This page tracks a search for the pressure that brings the band gap of GeSnO4 (C2) to 1.359 eV within 0.006 eV, with each run done in Quantum ESPRESSO 7.5 at the PBEsol level. Because runs can only be done at 0, 2.5, 5 and 7.5 GPa, the question has to be settled at one of these settings.

The search begins at 0 GPa, where the value is 2.509 eV. Since the extreme setting we began with gave a value that was too high, the search could only proceed in one direction. Running 5 GPa next gave 1.360 eV. The result is within the tolerance, which completes the search after two runs.